We looked for a crystal among 8 crystals that contain tin whose formation energy is -0.3494 eV/atom, with a tolerance of 0.0600 eV/atom. Each candidate was calculated in turn with PET-MAD-S 1.6 in UPET.

From earlier calculations we already know the mean nearest-neighbour distance for every candidate. These values are shown here:

| candidate | mean nearest-neighbour distance (Å) |
|---|---|
| GeSn2C (P-4m2) | 2.35 |
| Cu2Ag3AuSn2 (Pm) | 2.78 |
| CdCu2Sn (P-6m2) | 2.57 |
| Ge5SnN8 (I-4) | 1.85 |
| Si5Sn6C (P3m1) | 2.47 |
| SiGe4Sn2Pb (Pm) | 2.56 |
| HfTa2SnS4 (P-6m2) | 2.52 |
| Cs2SnPbBr6 (Fm-3m) | 3.17 |

Earlier results for crystals that contain tin show that those with a larger mean nearest-neighbour distance mostly have a lower formation energy. We used this to guide which candidate to try.

1. The first candidate is SiGe4Sn2Pb, and its formation energy comes out as 0.1448 eV/atom.
2. The value is above the target, so we picked Cu2Ag3AuSn2, which has a larger mean nearest-neighbour distance (2.78 Å). Its result is 0.0692 eV/atom.
3. Since this is too high, the next candidate should have a larger mean nearest-neighbour distance. We chose Cs2SnPbBr6 (3.17 Å) and got -1.5373 eV/atom.

We made three runs in total and did not find the crystal we were after. From what we have seen so far, and following the rule that guided the search, its mean nearest-neighbour distance should be somewhere between 2.78 Å and 3.17 Å. Unfortunately, no candidate we have not tried yet lies between those two values. The best we managed was 0.0692 eV/atom, for Cu2Ag3AuSn2.